Target: an elastic constant C11 of 98 GPa, within 9 GPa, among 10 crystals that contain sodium. Method: PBEsol in the unnamed code, one candidate per run. The table below summarises the volume per atom for each candidate, taken from earlier calculations.

```
candidate            volume per atom (Å³)
Na6CdBr8 (Fm-3m)                   27.564
NaInRe2O8 (I-4)                    15.646
NaTaO3 (R3c)                       11.855
NaLaHf2O6 (P4/mmm)                 13.524
NaCu2 (P6/mmm)                     17.414
Na3CrF6 (P-31c)                    13.617
NaAg2 (P6/mmm)                     19.053
NaIn (Fd-3m)                       24.433
Na2Ag2TeSe (P4/nmm)                23.005
NaAu2 (P6/mmm)                     18.585
```

The choice of candidates is guided by a trend seen in earlier results for crystals that contain sodium: where the volume per atom is larger, the elastic constant C11 is mostly lower.

NaLaHf2O6 is calculated first, and its elastic constant C11 is 336 GPa. The value is too high, so the search turns to a larger volume per atom: NaIn, at 24.433 Å³, gives 35 GPa. The straight line through the two latest results reaches the target at a volume per atom near 22.150 Å³, so Na2Ag2TeSe, at 23.005 Å³ the nearest remaining choice, is calculated next. It gives 67 GPa. Since the value is too low, the next crystal should have a smaller volume per atom. The choice is NaAg2, at 19.053 Å³, and it yields 101 GPa. The deviation is within the tolerance. The crystal sought has therefore been found after four runs.